# Matching a desired maximum gap near the Fermi level within point defects in crystals that contain silicon

To find which of 12 point defects in crystals that contain silicon has a maximum gap near the Fermi level of 3.404 eV within 0.200 eV, calculations with r2SCAN in the unnamed plane-wave code were carried out candidate by candidate.

Earlier calculations have provided the distance to the site's neighbours for each candidate. These values are given below.

```
candidate   crystal structure                      defect  mean distance to neighbours (Å)
ZnCu2SiS4              Pmn2_1  Se-doped, cell of 32 atoms                            2.383
Si3GeO8                  P2/m  Al-doped, cell of 48 atoms                            1.866
Cu2SiS3                    Cc  In-doped, cell of 36 atoms                            2.457
Si5Ge6Sn                   C2  Sb-doped, cell of 48 atoms                            2.646
Zn2SiGeAs4                I-4  Al-doped, cell of 32 atoms                            2.436
YScSi2O7                   C2  Al-doped, cell of 33 atoms                            1.746
Mg2Si2AsP3                 C2  Sb-doped, cell of 64 atoms                            2.636
Si5GeN8                   I-4                      20% Al                            1.855
CdSiP2                  I-42d  Mo-doped, cell of 40 atoms                            2.365
HfSiC2                   P3m1  Al-doped, cell of 72 atoms                            2.093
TiSiC2                     Cm   N-doped, cell of 40 atoms                            1.933
ZnCu2SiSe4             Pmn2_1  In-doped, cell of 32 atoms                            2.753
```

Earlier results for point defects in crystals that contain silicon show that those with a larger distance to the site's neighbours mostly have a smaller maximum gap near the Fermi level. This relation was used to guide the choice of candidates.

For Se-doped ZnCu2SiS4, the first candidate, the calculation gave 1.707 eV. As the value fell short of the target, N-doped TiSiC2, whose distance to the site's neighbours is smaller at 1.933 Å, was calculated next and gave 1.235 eV. The calculation for N-doped TiSiC2 contradicted the rule of thumb by moving away from the target. Other factors besides the distance to the site's neighbours are therefore involved, and the search was continued. A crystal with a smaller distance to the site's neighbours was needed after this low value, and Si5GeN8 with 20% Al, at 1.855 Å, was calculated, giving 3.531 eV. Since the result corresponds to the target of 3.404 eV, this crystal was taken as the one sought.